## Finding a crystal with a set band gap among crystals of space group C2

We searched 9 crystals of space group C2 for a band gap of 2.05 eV within 0.08 eV, running PBEsol in VASP 6.6.1 on one candidate at a time. Each candidate's mean atomic mass, known beforehand, is listed here.

\begin{tabular}{lr}
\hline
candidate & mean atomic mass (u) \\
\hline
HfSi2Ge2Sn3O16 & 41 \\
MgCdSi4Sn2O12 & 34 \\
Al2Ga4SbAs4P & 65 \\
Zn6Te4SeS & 84 \\
AlIn3Cu2Au2Te8 & 120 \\
Sc2In2P3F3 & 47 \\
TaNbP2 & 84 \\
Ta3Nb3PN5 & 77 \\
Ga2Ag2SeS3 & 66 \\
\hline
\end{tabular}

In earlier results for crystals of space group C2, the band gap was mostly smaller when the mean atomic mass was higher. The candidates were chosen with this in mind.

We started with Ga2Ag2SeS3, which gave 0.77 eV. The value fell short of the target, so we moved to a lower mean atomic mass and took MgCdSi4Sn2O12 (34 u), which gave 3.17 eV. A straight line through the last two results put the target at a mean atomic mass of about 49 u. Of those left, Sc2In2P3F3 came nearest, at 47 u, and gave 0.36 eV. From a straight line through the two latest results, the target lay near a mean atomic mass of 39 u. We took HfSi2Ge2Sn3O16, at 41 u, and obtained 2.04 eV. With this result the crystal was identified, and the search was complete.